We searched for the biaxial strain in the (001) plane at which the band gap of BiBrO (P4/nmm) equals 2.365 eV to within 0.010 eV. All runs used r2SCAN as implemented in GPAW. Structural relaxation was carried out earlier with a separate method, PBE+D3(BJ). The calculations are limited to 0, +0.8, +1.6 and +2.4 %.

At 0 %, the first calculation gave 2.515 eV. The search began at an extreme setting. That run gave a value above the target. All remaining candidates therefore lie on one side. The next run, at +0.8 %, gives 2.438 eV.

A linear estimate from the last two runs places the target near +1.56 %. We used the nearest available setting, +1.6 %, and obtained 2.365 eV. This meets the tolerance. In total, the search required three runs.